# A target minimum direct gap among crystals of three elements

We search 16 crystals of three elements for a minimum direct gap of 5.551 eV, with a tolerance of 0.200 eV. Candidates are calculated one by one using SCAN in VASP 6.6.1. The geometries used here come from earlier relaxations with PBEsol. The mean atomic mass of every candidate is already known and is listed below.

| candidate | structure | mean atomic mass (u) |
|---|---|---|
| Sr2SnO4 | I4/mmm | 51.1 |
| TiSi2O6 | C2 | 22.2 |
| GePb2Se3 | P-3m1 | 120.7 |
| Si2SnO6 | C222 | 30.1 |
| Si6Ge7Sn | R3 | 56.8 |
| Mg2SiO4 | P-3m1 | 20.1 |
| Sr2TiO4 | I4/mmm | 41.0 |
| HfW2O6 | C2 | 71.4 |
| KIO3 | P2_1/m | 42.8 |
| Cs3TaO8 | I-42m | 59.0 |
| Mg3ZnO4 | I4/mmm | 25.3 |
| GaIn3N4 | Cm | 58.8 |
| SiCO4 | P2_1 | 17.3 |
| Sr2Nb2O7 | Cmc2_1 | 43.0 |
| Mg3B2O6 | Pnnm | 17.3 |
| LaAlO3 | I4/mcm | 42.8 |

For crystals of three elements, earlier results link a higher mean atomic mass to a smaller minimum direct gap in most cases. The choice of candidates follows this rule. Starting with Cs3TaO8, we get 4.030 eV. Since the value is below the target, the next choice is Sr2TiO4, whose mean atomic mass is lower at 41.0 u. The result is 2.577 eV. The rule of thumb fails for Sr2TiO4, whose result moved away from the target. Since the mean atomic mass is not the only factor, we keep searching. We need a higher value and therefore a lower mean atomic mass. The next candidate, SiCO4 (17.3 u), yields 7.031 eV. Drawing a straight line through the last two results gives a mean atomic mass of about 25.2 u for the target. Next, then, is Mg3ZnO4 (25.3 u), with 4.376 eV. A straight line through the last two results puts the target at a mean atomic mass of about 21.8 u. Of those left, TiSi2O6 comes nearest (22.2 u), and it gives 4.834 eV. We need a higher value and therefore a lower mean atomic mass. The next candidate, Mg2SiO4 (20.1 u), yields 5.467 eV. The result matches the target of 5.551 eV, so this is the crystal sought. The search ends after six runs.